Finding a crystal with a set band gap among crystals that contain nitrogen

Among 10 crystals that contain nitrogen, we looked for a band gap of 4.20 eV to within 0.10 eV, calculating one candidate at a time with GLLB-SC in GPAW 26.7.0. All calculations started from structures that had been relaxed with PBEsol. The candidates and their already known mean atomic masses were as follows.

```json
[
  {"candidate": "AsP2N5", "structure": "Cm", "mean atomic mass (u)": 25.9},
  {"candidate": "Hf2SiGe3N8", "structure": "Cm", "mean atomic mass (u)": 51.1},
  {"candidate": "Al2InN3", "structure": "P3m1", "mean atomic mass (u)": 35.1},
  {"candidate": "Mg4SiGe2SnN8", "structure": "P1", "mean atomic mass (u)": 31.3},
  {"candidate": "Sr2BBrN2", "structure": "R-3m", "mean atomic mass (u)": 49.0},
  {"candidate": "Si2N2O", "structure": "Cmc2_1", "mean atomic mass (u)": 20.0},
  {"candidate": "ScN", "structure": "zinc blende", "mean atomic mass (u)": 29.5},
  {"candidate": "SiGe5N8", "structure": "I-4", "mean atomic mass (u)": 35.9},
  {"candidate": "Si2GeN4", "structure": "spinel", "mean atomic mass (u)": 26.4},
  {"candidate": "Ga8AsN7", "structure": "P3m1", "mean atomic mass (u)": 45.7}
]
```

Earlier results had shown that, for crystals that contain nitrogen, the mean atomic mass and band gap mostly move in opposite directions, a higher mean atomic mass going with a smaller band gap. This informed the choice.

A first calculation for SiGe5N8 gave 3.78 eV.

This was too low, so a crystal with a lower mean atomic mass came next: Al2InN3, whose mean atomic mass is 35.1 u. It gave 2.35 eV.

The result for Al2InN3 moved away from the target, against the rule of thumb, so the mean atomic mass was not all that counted. The search went on. Since the result was too low, we chose AsP2N5, with a lower mean atomic mass (25.9 u). Its result was 4.26 eV.

This crystal met 4.20 eV, which ended the search after three runs.